**Screening of crystals that contain indium for a chosen volume per atom**

Target: a volume per atom of 30.26 Å³, within 0.80 Å³. Candidates: 11 crystals that contain indium. Each is calculated in turn with MACE-MPA-0 in MACE. Known mean atomic masses of the candidates:

| candidate | structure | mean atomic mass (u) |
|---|---|---|
| YSc8InN10 | P-1 | 35 |
| AlGaIn3P5 | Cm | 60 |
| Al3InN4 | I4/mmm | 31 |
| In2CN | R-3m | 64 |
| Sr4In2PN | Amm2 | 78 |
| Al2In3Sb5 | Imm2 | 101 |
| Al3InBi3As | Cm | 112 |
| In5CuO8 | F-43m | 55 |
| In2CdSe4 | I-42m | 94 |
| LiInO | P4/mmm | 46 |
| InIO3 | P6_3 | 58 |

Among crystals that contain indium, a higher mean atomic mass mostly goes with a larger volume per atom. Earlier results show this. The search uses it as a guide.

1. In5CuO8 is calculated first. It gives 13.86 Å³.
2. Too low. The next pick is Al2In3Sb5, whose mean atomic mass is higher, at 101 u. It gives 33.40 Å³.
3. The last two results define a straight line. It reaches the target near a mean atomic mass of 94 u. In2CdSe4 is the nearest candidate left, at 94 u. It gives 30.58 Å³.

This is the crystal looked for. The search concludes.